I looked for one of 9 films with (110) faces with an ionisation energy of 5.620 eV within 0.100 eV, calculating the candidates one by one with PBEsol in GPAW 26.7.0. The crystal structures themselves come from an earlier relaxation with PBE. Here are the band gaps of the candidates, as known from previous calculations:

\begin{tabular}{lrrr}
\hline
candidate & crystal structure & film & band gap (eV) \\
\hline
SiSn(110) & zinc blende & 10.7 Å, H-capped & 0.899 \\
BaO(110) & rock salt & 6.0 Å & 0.896 \\
LiCuO(110) & I4/mmm & 12.0 Å & 1.585 \\
YScInN3(110) & I4mm & 7.1 Å & 0.727 \\
LiNO2(110) & Imm2 & 13.9 Å & 2.007 \\
NbNO(110) & I4\_1md & 5.6 Å & 1.850 \\
CaV2O6(110) & C2/m & 6.9 Å & 2.743 \\
SiC(110) & zinc blende & 15.5 Å, H-capped & 1.604 \\
CsRbPtCl6(110) & F-43m & 7.4 Å & 2.091 \\
\hline
\end{tabular}

I chose candidates with one trend in mind: in earlier results for films with (110) faces, those with a larger band gap tend to have a higher ionisation energy. The first candidate was YScInN3(110), with an ionisation energy of 3.816 eV. Since the result is below the target, I picked SiC(110), whose band gap is larger, at 1.604 eV. It came out at 4.958 eV. Drawing a straight line through the two latest results gives about 2.112 eV for the band gap. CsRbPtCl6(110), at 2.091 eV, is the nearest of the remaining crystals, and its result was 6.774 eV. Going by a straight line through the last two results, the target should lie at a band gap near 1.782 eV. I chose NbNO(110) (1.850 eV), the closest of those not yet tried, and got 6.435 eV. No luck, I'm sorry to say. The search is done, and whilst the results and the guiding rule suggest a band gap somewhere from 1.604 eV to 1.850 eV, there isn't an untried candidate within those bounds. Of everything tested, SiC(110) came nearest, at 4.958 eV.